Using tblite and GFN1-xTB, we sought the strain along [0001] under uniaxial stress at which the transverse strain of CaMo6S8 (R-3) comes to -0.542 %, with a tolerance of 0.050 %. The possible settings are -1.6, -0.8, +0.8 and +1.6 %, and no others.

First result: 0.264 %, at -0.8 %. So far the result is too high, and a crystal that is stretched in one direction usually shrinks across it. The search therefore moves to +1.6 %, with -0.508 %. That is within tolerance, so no further run is needed. The search took two runs.